The question here is at which thickness of a film with (10-10) faces the surface energy of PtTe2 (CdI2 type) reaches 0.54 J/m², within 0.01 J/m², and we answer it with PBEsol calculations in GPAW. Runs are only possible at the following settings: 3.5, 7, 10.5 and 14 Å.

A first run at 10.5 Å comes out at 0.67 J/m². Since the value is too high and one point alone gives no direction, we try 3.5 Å next, which yields 0.42 J/m². The target falls between the values at 3.5 Å and 10.5 Å. A run at 7 Å, in between, yields 0.54 J/m². The result is within the tolerance, which completes the search after three runs.

Below, each run mentioned in the text appears once, in the same order as it was made.

| thickness (Å) | surface energy (J/m²) |
|---|---|
| 10.5 | 0.67 |
| 3.5 | 0.42 |
| 7 | 0.54 |